Search over share of W replaced by Mo for a wanted mean nearest-neighbour distance of WC (WC type)

Calculations with optB86b-vdW in VASP were used to find the share of W replaced by Mo at which WC (WC type) has a mean nearest-neighbour distance of 2.1952 Å, within 0.0005 Å. The answer has to be looked for among 0, 33.3, 66.7 and 100 %, since runs are possible at these settings only.

A first run was made at 100 % and gave 2.1937 Å. Since the first run already used an extreme setting and its value came out too low, the search could only continue in one direction. The next run was made at 33.3 %, which gave 2.1984 Å. The last two runs, joined by a straight line, reach the target at about 79 %. The run at 66.7 %, the nearest available setting, gave 2.1952 Å. This lies within the tolerance, and the search was stopped after three runs.